### Search among crystals that contain potassium for a target effective electron mass

This section searches 8 crystals that contain potassium for an effective electron mass of 0.29 mₑ ± 0.01 mₑ. Calculations use WC in FLEUR MaX-R8.1, one candidate at a time. All structures had been relaxed beforehand using r2SCAN.

The table lists the band gap of every candidate, taken from earlier calculations.

| candidate | structure | band gap (eV) |
|---|---|---|
| CsKF2 | P4/mmm | 5.126 |
| K3SF | Pm-3m | 2.423 |
| K3SeF | Pm-3m | 2.258 |
| KSnP | P6_3mc | 0.768 |
| K3TeF | Pm-3m | 2.408 |
| K3BrO | Pm-3m | 0.969 |
| KGeI3 | cubic perovskite | 0.375 |
| K3I2Cl | P-3m1 | 3.787 |

For crystals that contain potassium, earlier results indicate that the effective electron mass is mostly larger where the band gap is larger. Candidates are selected accordingly.

1. KSnP is calculated first. Result: 0.13 mₑ.
2. Too low. Next candidate with a larger band gap: K3SF (2.423 eV), result 0.33 mₑ.
3. Linear estimate from the last two results: band gap ≈ 2.092 eV. Nearest remaining candidate: K3SeF (2.258 eV), result 0.29 mₑ.

This crystal fits the search, which ends after three runs.